**Search over share of K replaced by Rb for a chosen density of KNbO3 (R3m)**

At which share of K replaced by Rb does the density of KNbO3 (R3m) come to 5.6 g/cm³, within 0.1 g/cm³? This was determined from PBEsol calculations in VASP 6.6.1. Only a fixed set of settings can be used for the runs, namely 0, 33.3, 66.7 and 100 %.

A first calculation was made at 66.7 %, giving 5.3 g/cm³. Too low a value is obtained. To find the direction, a further run was made at 33.3 %, with a result of 5.0 g/cm³.

Since the last step went the wrong way, 100 % was used next and gives 5.6 g/cm³. That lies within the tolerance, and no further runs were needed.